# Data for PtS (P4_2/mmc): lattice parameter c against pressure

Sought: the pressure that gives PtS (P4_2/mmc) a lattice parameter c of 6.083 Å, within 0.002 Å. All runs were made with PBEsol in Quantum ESPRESSO 7.5. No settings other than 0, 2.5, 5, 7.5 and 10 GPa were considered in the calculations.

The search is started at 0 GPa, where 6.066 Å is obtained.

A value that was too low was obtained in the first run, which used one of the two extreme settings. The remaining candidates all lay on one side, and 2.5 GPa was taken next. The result was 6.068 Å.

Continuing in the same direction, a run at 5 GPa is made, as the last step fell short. It yields 6.072 Å.

A straight line through the last two runs reaches the target at about 11.9 GPa. The nearest available setting is 10 GPa, which gives 6.086 Å.

Since the target falls between the results at 5 GPa and 10 GPa, the next run is made at 7.5 GPa, between the two. It yields 6.078 Å.

The closest result, 6.086 Å, was obtained with 10 GPa, but it lies outside the tolerance, as does the result for the other neighbouring setting. Of the two settings, 7.5 GPa and 10 GPa, neither reaches 6.083 Å, which lies between their results. Linear interpolation gives about 9.1 GPa.